## Finding the shear strain between [010] and [100] that gives Sc2TaNbO8 (P2) a chosen minimum direct gap

At what shear strain between [010] and [100] does the minimum direct gap of Sc2TaNbO8 (P2) come to 4.171 eV, give or take 0.004 eV? This search answers the question with r2SCAN calculations run in GPAW 26.7.0. Runs are available at 0, +2.25, +4.5 and +6.75 % and at no other settings.

At +6.75 %, the starting point, the calculation yields 4.264 eV. With the first run at a limit of the range and its value too high, the remaining choices all lie on one side. The run at +4.5 % yields 4.215 eV. The linear estimate from the last two runs is about +2.5 %. The nearest setting we can use is +2.25 %, and it gives 4.183 eV. The change was in the right direction but too small. Going further, to 0 %, gives 4.172 eV. This is within the tolerance, so the search is complete.

Each of the runs above appears in the table below, in the order it was made.

| strain (%) | minimum direct gap (eV) |
|---|---|
| 6.75 | 4.264 |
| 4.5 | 4.215 |
| 2.25 | 4.183 |
| 0 | 4.172 |